For 13 crystals that contain mercury, the maximum zone-centre phonon frequency without LO shift is calculated with LDA in SIESTA, candidate by candidate, until one reaches 348 cm⁻¹ within 8 cm⁻¹. Already known for every candidate is the mean atomic mass, listed here:

```
candidate             mean atomic mass (u)
MgHgS2 (P6_3mc)                      72.25
HgPt3 (Cu3Au type)                  196.46
CdHgS2 (P3m1)                        94.28
ZnHgTeSe (R3m)                      118.14
Hg2SeS (R3m)                        128.05
ZnHgS2 (P6_3mc)                      82.52
HgS (wurtzite)                      116.33
HgTe (P6_422)                       164.09
LiHgN (half-Heusler)                 73.85
HgPbS2 (P3m1)                       117.98
AgHgN (P-6m2)                       107.49
Zn4Hg2Te3Se3 (P3m1)                 106.87
Cd2HgSeS2 (P3m1)                     94.75
```

The choice of candidate follows a trend from earlier results for crystals that contain mercury: where the mean atomic mass is higher, the maximum zone-centre phonon frequency without LO shift is mostly lower.

1. For CdHgS2, the first candidate, the result is 310 cm⁻¹.
2. With the value too low, ZnHgS2 follows, with a lower mean atomic mass of 82.52 u. It yields 345 cm⁻¹.

The value meets the target 348 cm⁻¹ within the tolerance, so this crystal is the result of the search.